**The maximum zone-centre phonon frequency without LO shift of crystals of space group P4/mmm and a search for a target value**

I have 14 crystals of space group P4/mmm to choose from and want one with a maximum zone-centre phonon frequency without LO shift of 298.85 cm⁻¹, within 10.00 cm⁻¹. The maximum zone-centre phonon frequency without LO shift is calculated with PET-OMat-S in UPET, candidate by candidate.

The following list shows the mean atomic mass of all candidates, which is available before the search begins.

| candidate | mean atomic mass (u) |
|---|---|
| YCoPb5 | 169.12 |
| LaCrSO2 | 50.99 |
| SrLi4Se2I2 | 58.57 |
| BaTi2Sb2S | 84.77 |
| NiAg2PtRu4 | 109.22 |
| Mg2ZnPd | 55.10 |
| V2FeRu | 64.70 |
| HfVSiC | 67.38 |
| Fe9CoPt2 | 79.31 |
| Ba2CeCrS6 | 65.91 |
| NbCo2Rh | 78.42 |
| NbRu | 96.99 |
| La2CuAg | 112.31 |
| AlNi6Pt | 71.78 |

For crystals of space group P4/mmm, earlier results suggest that the maximum zone-centre phonon frequency without LO shift is mostly lower where the mean atomic mass is higher. I let this guide the search. For NbCo2Rh, the first crystal I calculate, the result is 234.43 cm⁻¹. To bring the value up, I go to a crystal with a lower mean atomic mass: V2FeRu (64.70 u). It gives 305.84 cm⁻¹. With this crystal I have found the one with 298.85 cm⁻¹, after two runs in all.